## Finding the biaxial strain in the (10-10) plane that gives Si5SnC6 (P3m1) the wanted density

Goal: find the biaxial strain in the (10-10) plane that brings the density of Si5SnC6 (P3m1) to 4.00 g/cm³ within 0.01 g/cm³, using GFN1-xTB calculations in tblite. The settings open to me are -1.5, -0.75, 0, +0.75 and +1.5 %. Nothing in between can be run.

At 0 % the result is 3.95 g/cm³. The value so far is too low. Since stretching a crystal usually lowers its density, I moved to -0.75 %, which gave 4.00 g/cm³. This is close enough to the target of 4.00 g/cm³, and the search ends after two runs.